This entry searches 13 films with (11-20) faces for an ionisation energy of 4.2 eV within 0.1 eV, calculating one candidate at a time by PBE in SIESTA. Before these calculations I relaxed the crystal structures with a different method, PBEsol. The following table collects the band gaps of the candidates, taken from earlier calculations.

```
candidate	crystal structure	film	band gap (eV)
GaAlAs2(11-20)	R3m	16.0 Å	0.977
Ge(11-20)	R-3	12.3 Å, H-capped	0.360
Ga3SbAsP(11-20)	P3m1	6.1 Å	0.235
GaIn4Sb2P3(11-20)	R3m	4.3 Å	1.625
HfZnO3(11-20)	R3c	5.3 Å	2.937
SrAl2Si2(11-20)	P-3m1	8.4 Å	0.434
ZnS(11-20)	P6_3mc	5.7 Å	3.065
GeSn2C(11-20)	R3m	5.8 Å	0.199
LaAlH6(11-20)	R-3m	12.9 Å	2.269
Li2NbBiO6(11-20)	R-3	10.4 Å	0.885
AlGaAsP(11-20)	–	8 Å, P at the surface	1.194
GaInAs2(11-20)	P3m1	8.3 Å	1.407
InAlN2(11-20)	–	8 Å, In at the surface	1.111
```

Among films with (11-20) faces, a larger band gap has mostly gone with a higher ionisation energy in earlier results. I let this guide which candidate to try.

Ga3SbAsP(11-20) comes first and gives 4.9 eV. Too high. I therefore pick GeSn2C(11-20), whose band gap is smaller at 0.199 eV, and obtain 4.2 eV. With this result the crystal matches the target, and I stop.